Our question: among 10 crystals that contain indium, which one has an elastic constant C44 of 8.72 GPa, to within 1.00 GPa? Each candidate is calculated separately with MACE-MPA-0+D3(BJ) in MACE 0.3.16.

From earlier calculations, we already know the volume per atom of each candidate. They are listed here.

```
candidate   structure  volume per atom (Å³)
In5As3P2          R3m                  27.6
In4TeSe2S         R3m                  30.4
Al2GaInSb4      P-42m                  30.2
InSbSe3           R3m                  25.5
GaIn3Se2S2       P3m1                  27.2
InSe            P-6m2                  30.2
In4I3Cl          P3m1                  37.5
AlGaIn3Sb5        R3m                  32.3
YInCO          P6_3mc                  16.1
In2SeS            R3m                  28.7
```

Earlier results tell us something helpful about crystals that contain indium: those with a larger volume per atom mostly have a lower elastic constant C44. We let this guide the search.

The first candidate is GaIn3Se2S2, and its elastic constant C44 comes out as 11.57 GPa. We are above the target, so we go to In2SeS, whose volume per atom of 28.7 Å³ is larger. This gives 9.36 GPa. This lies within the tolerance, so the search ends with this crystal.